## Which of the crystals that contain hydrogen has the wanted minimum direct gap

Here are 9 crystals that contain hydrogen. We want one whose minimum direct gap comes to 4.24 eV, within 0.10 eV. Candidates are calculated one after another with rMGGAC in VASP 6.6.1. The geometries used here were relaxed in advance with HSE06+D3.

We already know the mean atomic mass of all candidates. Here it is:

<table>
<tr><th>candidate</th><th>structure</th><th>mean atomic mass (u)</th></tr>
<tr><td>H4CSN2</td><td>Pmc2_1</td><td>9.5</td></tr>
<tr><td>TeH4CN2</td><td>Pnma</td><td>21.5</td></tr>
<tr><td>H5C9SClO</td><td>P-1</td><td>11.6</td></tr>
<tr><td>H4SeCN2</td><td>P-42_1m</td><td>15.4</td></tr>
<tr><td>H4SeCN2</td><td>Pmc2_1</td><td>15.4</td></tr>
<tr><td>H4CN2O</td><td>Pnma</td><td>7.5</td></tr>
<tr><td>ZnH6C2</td><td>P2_1/c</td><td>10.6</td></tr>
<tr><td>H4CSN2</td><td>P-42_1m</td><td>9.5</td></tr>
<tr><td>H4CN2O</td><td>P-42_1m</td><td>7.5</td></tr>
</table>

The choice of candidates draws on a trend seen in crystals that contain hydrogen. There, a higher mean atomic mass mostly goes with a smaller minimum direct gap.

The first calculation is for H4CN2O (Pnma). It yields 6.28 eV.

This is above the target. A candidate with a higher mean atomic mass should help, and H4SeCN2 (P-42_1m) has one, at 15.4 u. Its result is 4.30 eV.

That makes this crystal the answer. It took two runs to find it.